This search runs through 11 crystals that contain phosphorus one at a time, calculating the volume per atom with GFN1-xTB in tblite 0.8.0, until one gives 22.943 Å³ within 0.700 Å³.

Known beforehand for all candidates is the mean atomic mass, given here:

| candidate | structure | mean atomic mass (u) |
|---|---|---|
| Al2GaAs2P | I-4m2 | 51 |
| Al3Ga2In2P7 | I-4m2 | 48 |
| B2PN | P-4m2 | 17 |
| Al3Ga2P5 | I-4m2 | 38 |
| AlGa3SbAsP2 | Amm2 | 62 |
| B2PN | Pmc2_1 | 17 |
| Ga2In2SbP3 | Cm | 73 |
| Ga3InP4 | P3m1 | 56 |
| B4PN3 | P-43m | 15 |
| In2AsP | Ama2 | 84 |
| GaInAsP | Pmm2 | 73 |

Previous results on crystals that contain phosphorus indicate that the volume per atom is mostly larger when the mean atomic mass is higher. This trend directs the search.

1. The calculation for AlGa3SbAsP2 comes first and yields 23.715 Å³.
2. This is too high, so the next candidate has a lower mean atomic mass: Ga3InP4, with 56 u. It gives 23.159 Å³.

With this result inside the tolerance, the crystal is identified and the search is complete after two runs.